# Searching crystals that contain aluminium for a wanted transverse speed of sound

We search 9 crystals that contain aluminium for one whose transverse speed of sound equals 2.93 km/s within 0.10 km/s. Each candidate in turn gets a calculation with PET-OMAD-S in UPET 0.3.1.

For each candidate, the volume per atom is already known from earlier calculations:

```
candidate  structure  volume per atom (Å³)
Al2S3             Cc                  21.2
AlGa3O6           R3                   9.4
AlGa2InP4      I-42m                  21.4
ZrAl2B6         R-3m                   9.2
Al3BAs4          R3m                  20.6
Al2Pd3        I4/mmm                  14.1
YSc2Al3N6       P3m1                  10.2
TaNbAl6         Amm2                  15.6
Al3CoIr2       P-3m1                  12.8
```

Among crystals that contain aluminium, a larger volume per atom mostly goes with a lower transverse speed of sound, as earlier results show. The search uses this to choose its candidates.

The search starts with AlGa3O6, whose transverse speed of sound comes out as 4.23 km/s.

Since the value is too high, we choose Al2Pd3, with a larger volume per atom of 14.1 Å³. The calculation gives 1.99 km/s.

A linear estimate gives a volume per atom of about 12.1 Å³. Al3CoIr2 comes nearest among the remaining candidates, with 12.8 Å³, and its result is 2.97 km/s.

With this result, the search has found the crystal it needs.